This search addresses the strain along [010] under uniaxial stress at which MgZnSiO4 (Imma) attains a density of 4.511 g/cm³ (tolerance 0.005 g/cm³), using VASP at the r2SCAN level. The accessible settings were limited to -2.4, -1.2, 0, +1.2 and +2.4 %, and no intermediate values were considered.

An initial run at -1.2 % yields 4.557 g/cm³.

The current value was too high. Given that stretching a crystal usually lowers its density, a run at 0 % was carried out, and 4.533 g/cm³ was found.

Linear estimation based on the last two runs gives a setting of about +1.1 %. The run at +1.2 %, the closest available, results in 4.510 g/cm³.

The target of 4.511 g/cm³ is thus met within the tolerance, and no further runs were required.